Our aim is a volume per atom of 12.55 Å³ for Zr2Hf3CN4 (Immm), within 0.03 Å³. The setting to vary is the biaxial strain in the (001) plane, and each run is a MACE-MPA-0 calculation in MACE 0.3.16. Runs can be done at 0, +1.2, +2.4 and +3.6 %, but not at any setting in between or beyond.

The search begins at 0 %, with a result of 11.99 Å³. Physics helps here: stretching a crystal usually gives it more volume. As the current value is too low, we move to +1.2 %. The result is 12.18 Å³.

A straight line through the last two runs reaches the target at about +3.5 %. The nearest available setting is +3.6 %, which gives 12.57 Å³. That meets the target of 12.55 Å³. The search is complete after three runs.